## Crystals that contain iron: looking for a suitable density of states near the Fermi level

The question was which of 16 crystals that contain iron has a density of states near the Fermi level of 0.57 states/eV per atom, to within 0.04 states/eV per atom. I calculated the density of states near the Fermi level for one candidate at a time with PBEsol in SIESTA 5.4.2. Bear in mind that the structures were relaxed with a different method, LDA, before these runs.

Here are the candidates with their mean atomic mass, which we already know:

```
candidate   structure  mean atomic mass (u)
FeCo5Pd2         P3m1                  70.4
MnFeNi4Pt2       Pmmm                  92.0
TiIn2FeO6       P-6m2                  42.9
YFe2CoH6         Amm2                  26.6
Ca2FeCoO6       Fm-3m                  29.1
TiFeNi4Pt2       Pmmm                  91.1
Cr2FeSe4         C2/m                  68.0
Sr2FeCoO6       Fm-3m                  38.6
Fe3NiB2          Fmm2                  41.3
MnFePt           P3m1                 102.0
Fe3Co2Pd2         R3m                  71.2
La2ScFeO6      P4/mmm                  47.5
FeRh             Cmmm                  79.4
Fe3CoNiPd        Amm2                  65.3
LiFeSeS          P3m1                  43.5
MnFe2Si       Heusler                  48.7
```

Earlier results for crystals that contain iron show that those with a higher mean atomic mass mostly have a higher density of states near the Fermi level, and I used that to guide the choice. First up was Fe3CoNiPd, at 0.85 states/eV per atom. With the result too high, I turned to LiFeSeS, which has a lower mean atomic mass (43.5 u), and obtained 0.56 states/eV per atom. This crystal fits the target, so no further candidates needed checking.